We search for the biaxial strain in the (001) plane that brings the density of states near the Fermi level of TaNbRu2 (P4/mmm) to 0.888 states/eV per atom ± 0.005 states/eV per atom. All runs use PBEsol in GPAW. Calculations can be done at 0, +0.75, +1.5 and +2.25 % only.

A first calculation at +2.25 % yields 0.989 states/eV per atom. The first run used a setting at one end of the range. Its result was too high. Only settings on one side remain, so the next run uses +1.5 %. It gives 0.921 states/eV per atom. That moved toward the target but fell short. At +0.75 %, further on, the result is 0.890 states/eV per atom. This lies within the tolerance. The search stops here, after three runs.